Searching among crystals of space group Aem2 that contain sulfur for a crystal with a chosen lattice parameter a

Using VASP with r2SCAN, the workflow calculates the lattice parameter a of 15 crystals of space group Aem2 that contain sulfur one by one until it finds a value of 7.7899 Å, within 0.0300 Å.

The mean atomic mass of every candidate is already known and is listed in the table below.

```
candidate	mean atomic mass (u)
GaCuHg2S4	82.8
CuInS2	60.6
Cu2ZnSnS4	54.9
Ga2HgS4	66.9
CdCu2GeS4	55.0
InAgS2	71.7
In2CdS4	67.2
ZnIn2S4	60.5
Zn2GaAgS4	54.6
CuAg2AsS4	60.3
La2TeSO2	78.2
Mg2AlAgS4	39.0
CdAg2SnSe2S2	83.6
ZnCu2GeS4	49.2
ZnCd2HgSe2S2	89.1
```

Among crystals of space group Aem2 that contain sulfur, earlier results show that those with a higher mean atomic mass mostly have a larger lattice parameter a. This guides the choice of the next candidate. For InAgS2, the first crystal calculated, the lattice parameter a is 8.3129 Å. With the last result too high, ZnIn2S4 is chosen next for its lower mean atomic mass of 60.5 u. Its calculation gives 7.7701 Å. This crystal is therefore the one the search was looking for, and the search ends after two runs.